**The band gap of AlB4N5 (Cm) as a function of the pressure**

Which pressure brings the band gap of AlB4N5 (Cm) to 3.325 eV, within 0.009 eV, was established by successive HSE06@PBE calculations with GPAW. The underlying structures are those obtained from an earlier relaxation with rev-vdW-DF2. Only the settings 0, 4, 8 and 12 GPa can be examined, as the runs are restricted to these values.

The first calculation, at 0 GPa, gives 3.506 eV. With the first run placed at one end of the range of settings and its result too high, the remaining candidates all lay on one side, and the following run, at 8 GPa, gave 3.319 eV. This is close enough to the target of 3.325 eV, and the search ended after two runs. Interpolated between the runs, the setting for exactly 3.325 eV lies at about 7.74 GPa.